To find which of 11 bismuth-doped crystals has a substitution energy of 1.5 eV within 0.3 eV, I calculated the substitution energy for one candidate at a time with r2SCAN in VASP 6.6.1.

From earlier calculations we already know the change in volume per atom of each candidate:

| candidate | crystal structure | defect | change in volume (%) |
|---|---|---|---|
| Sc5Pb3 | P6_3/mcm | Bi-doped, cell of 32 atoms | 0.02 |
| ZnSnP2 | I-42d | Bi-doped, cell of 32 atoms | 1.30 |
| ZrAg5Sn2 | Pmm2 | Bi-doped, cell of 32 atoms | 1.38 |
| HfTi2CN2 | P-3m1 | Bi-doped, cell of 24 atoms | 6.00 |
| TiSiC2 | P3m1 | Bi-doped, cell of 48 atoms | 2.65 |
| ZnS | zinc blende | Bi-doped, cell of 32 atoms | 3.24 |
| Zr3HfN4 | Cmmm | Bi-doped, cell of 32 atoms | 2.53 |
| HfTiCN | I-4m2 | Bi-doped, cell of 32 atoms | 3.73 |
| ZnTe | wurtzite | Bi-doped, cell of 36 atoms | 2.79 |
| Zn4GeSnO8 | F-43m | Bi-doped, cell of 28 atoms | 7.84 |
| Mg8SiGe3 | Pm-3m | Bi-doped, cell of 24 atoms | 3.05 |

Among bismuth-doped crystals, a larger change in volume per atom has mostly gone together with a higher substitution energy in earlier results, and we can use that to pick candidates. I started with Bi-doped TiSiC2, which gives 3.9 eV. That is too high, so the next candidate should have a smaller change in volume per atom: Bi-doped ZnSnP2, with 1.30 %. It gives 1.5 eV. So this crystal is the one, found after two runs.